Goal: the biaxial strain in the (11-20) plane at which Al2O3 (R-3c) has a minimum direct gap of 5.5 eV, within 0.1 eV. Calculations with PBE in VASP. Settings other than 0, +0.75, +1.5 and +2.25 % cannot be run.

Start at 0 %, giving 5.9 eV. Value too high at the extreme setting of the first run. That leaves settings on one side only. Next: +0.75 %, giving 5.7 eV.

The last two points, joined by a straight line, give about +1.50 %. Closest available is +1.5 %, giving 5.5 eV. This meets the target: +1.5 %, with 5.5 eV, after three runs.